Which of the crystals of space group I-4 meets the band gap requirement

We look for a crystal with a band gap of 2.67 eV, within 0.10 eV, among 13 crystals of space group I-4. Candidates are calculated one at a time with r2SCAN, using GPAW.

From earlier calculations, the mean nearest-neighbour distance is already known for each candidate. The values are as follows.

```
candidate   mean nearest-neighbour distance (Å)
GeSnS4                                    2.256
ZnInCdCuS4                                2.371
In2HgSe4                                  2.618
BaSrCaWO6                                 2.114
Hg2GeSe4                                  2.471
InCu2BTe4                                 2.440
ZnAlCdAgS4                                2.343
GaAuHg2Te4                                2.713
Al2HgS4                                   2.306
Li2ZnSiS4                                 2.239
In2CdTe4                                  2.814
Al5AsP4                                   2.381
GaCuHg2S4                                 2.371
```

Among crystals of space group I-4, a larger mean nearest-neighbour distance has mostly gone together with a smaller band gap in earlier results, and the search uses this to choose the next candidate.

A first calculation for In2HgSe4 gives a band gap of 1.07 eV. That is too low. A candidate with a smaller mean nearest-neighbour distance is needed, so ZnAlCdAgS4 (2.343 Å) comes next and gives 2.07 eV. A linear estimate from the last two results places the target near a mean nearest-neighbour distance of 2.178 Å. The closest remaining candidate is Li2ZnSiS4 (2.239 Å), which gives 3.80 eV. From the last two results, a straight line reaches the target at a mean nearest-neighbour distance of roughly 2.307 Å. The remaining candidate closest to this is Al2HgS4, at 2.306 Å, and it gives 2.54 eV. A linear estimate puts the target at a mean nearest-neighbour distance of about 2.299 Å. Of the remaining crystals, GeSnS4 comes closest with 2.256 Å, and its calculation gives 2.61 eV. This crystal meets the requirement, and the search ends here.